### Selecting from crystals of space group I4/mmm by longitudinal speed of sound

Which of 10 crystals of space group I4/mmm has a longitudinal speed of sound of 7.8 km/s, within 0.1 km/s? We calculate the longitudinal speed of sound for one candidate at a time, with r2SCAN in the unnamed code. We already know the mean nearest-neighbour distance of every candidate from earlier calculations. Here they are.

```
candidate,mean nearest-neighbour distance (Å)
Ta2NbC3,2.215
La3TeS2,2.951
NbAl3,2.711
La2Sb,3.327
Cu2PtRh,2.614
LiPt8,2.699
Al2NiPt5,2.704
CoSi2,2.310
Ru2Ge3,2.591
HfTi2N3,2.100
```

Earlier results for crystals of space group I4/mmm show that those with a larger mean nearest-neighbour distance mostly have a lower longitudinal speed of sound. We use this to guide the choice.

The first candidate is CoSi2. Its longitudinal speed of sound comes out as 7.5 km/s. The result lies below the target. The next candidate needs a smaller mean nearest-neighbour distance. We take Ta2NbC3 (2.215 Å) and get 7.3 km/s. Against expectation, Ta2NbC3 takes us further from the target. Other factors besides the mean nearest-neighbour distance matter. We keep searching. We need a higher value, so we move to a smaller mean nearest-neighbour distance. HfTi2N3 has 2.100 Å and gives 7.8 km/s. So this crystal is the one we want. The search ends.